To find the share of Se replaced by Te that gives ZrSnSe2S2 (single layer) a mean nearest-neighbour distance of 2.6321 Å (within 0.0040 Å), I ran UPET with PET-OMat-S at several settings. The calculations can only be done at 0, 25, 50, 75 and 100 %, so those are the values to pick from.

The starting point was 25 %, which gave 2.6131 Å. The value was too low. With one point I didn't know the direction, so I tried 0 %. That gave 2.5916 Å.

A linear estimate from the last two runs puts the target near 47 %. I used 50 %, the closest setting available. The result was 2.6343 Å. This lies within the tolerance of the target. The search took three runs.